# A target Young's modulus among crystals of space group C2/c

I wanted one of 11 crystals of space group C2/c with a Young's modulus of 121.79 GPa, within 4.00 GPa. The candidates were calculated one by one with SevenNet-l3i5 in SevenNet 0.13.0.

Earlier calculations give the following volume per atom for the candidates:

<table>
<tr><th>candidate</th><th>volume per atom (Å³)</th></tr>
<tr><td>Mn5B2</td><td>9.396</td></tr>
<tr><td>Ca2In2O5</td><td>14.193</td></tr>
<tr><td>In2CuSn2</td><td>24.320</td></tr>
<tr><td>GdNbSe4</td><td>25.623</td></tr>
<tr><td>Sr3Si2Sb4</td><td>32.725</td></tr>
<tr><td>BaS2</td><td>30.421</td></tr>
<tr><td>YTaS4</td><td>22.024</td></tr>
<tr><td>CdSi2SnO6</td><td>13.369</td></tr>
<tr><td>GdNbS4</td><td>22.405</td></tr>
<tr><td>LuTiSi2O7</td><td>12.044</td></tr>
<tr><td>Ga2Ge2O7</td><td>12.558</td></tr>
</table>

What helps here is that, in earlier results for crystals of space group C2/c, a larger volume per atom has mostly come with a lower Young's modulus. So the volume per atom can guide which one to check.

1. The first candidate is Ca2In2O5, and its Young's modulus comes out at 115.84 GPa.
2. Too low. Moving to a smaller volume per atom, the next candidate is CdSi2SnO6 (13.369 Å³), which gives 96.76 GPa.
3. CdSi2SnO6 went in the opposite direction to what the volume per atom suggested, so the volume per atom is only a rough guide. Since the result is below the target, I picked a crystal with a smaller volume per atom, Mn5B2 with 9.396 Å³, and got 204.80 GPa.
4. From the last two results, a linear estimate gives a volume per atom of about 12.449 Å³. Of the remaining crystals, Ga2Ge2O7 is nearest with 12.558 Å³. Its result is 122.93 GPa.

This crystal fits 121.79 GPa, which means the search is over after four runs.